Using PBEsol in VASP, the volume per atom of HfNiSn (half-Heusler) is calculated at several values of the share of Hf replaced by Ti until it comes to 17.241 Å³, within 0.070 Å³. The calculations are limited to 0, 25, 50, 75 and 100 %, and no other settings are possible.

A first calculation at 25 % gives 17.973 Å³.

This is too high, and one run does not show which way to go, so a second run is made at 75 %. It gives 17.242 Å³.

With this, the target 17.241 Å³ is met within the tolerance. The search is complete.